### Finding the strain along [111] under uniaxial stress that gives ZnS (zinc blende) a target band gap

We search for the strain along [111] under uniaxial stress that brings the band gap of ZnS (zinc blende) to 3.565 eV within 0.009 eV, using GLLB-SC in GPAW. Before these calculations, we relax the crystal structures with PBEsol. Runs are available at 0, +0.8, +1.6 and +2.4 % and at no other setting.

We start at +0.8 % and obtain 3.690 eV. Since the value exceeds the target and one run gives no direction, we add a run at +1.6 %. It returns 3.631 eV. A straight line through the last two runs reaches the target at about +2.49 %. The nearest available setting, +2.4 %, gives 3.566 eV. This is within the tolerance, so the search ends.

The table below lists every run described above, in the order we carry them out.

```
strain (%)  band gap (eV)
0.8                 3.690
1.6                 3.631
2.4                 3.566
```